Using UPET with PET-OMAD-S, we calculate the Debye temperature of one candidate at a time until one of the 10 crystals of space group Pmm2 comes within 10 K of 304 K.

For each candidate, the volume per atom is known from previous calculations. We list these values first.

| candidate | volume per atom (Å³) |
|---|---|
| Mg2Hg2Te2SeS | 29.517 |
| Ta2SiGe | 16.054 |
| In2SbAs | 31.294 |
| AgPtW2 | 15.417 |
| Ta2NbMoP4 | 15.103 |
| Ta3VW2N6 | 10.136 |
| AlGaSbN | 18.233 |
| ZrTiMo2Si4 | 15.508 |
| InBAsP | 18.622 |
| Si5Sn3 | 24.863 |

Earlier results for crystals of space group Pmm2 show that those with a larger volume per atom mostly have a lower Debye temperature. We use this to guide the choice.

We begin with Ta2NbMoP4, which gives 464 K.

The result is above the target, so the next candidate should have a larger volume per atom. We take Si5Sn3, whose volume per atom is 24.863 Å³, and get 301 K.

This crystal is the one we were looking for, since its result lies within the tolerance of the target.